Calculations with PBE (VASP) are used to find the share of Sb replaced by As that brings the lattice parameter b of AlGa5Sb6 (C222) to 17.68 Å, within 0.07 Å. Calculations are available only at the following settings: 0, 33.3, 66.7, 83.3 and 100 %.

The first setting, 100 %, yields 17.24 Å. An extreme setting was tried first. Its result was too low, which leaves only the settings on one side of it. Of these, 66.7 % is run next and gives 17.67 Å. As this is within tolerance of the target value, no further runs are needed.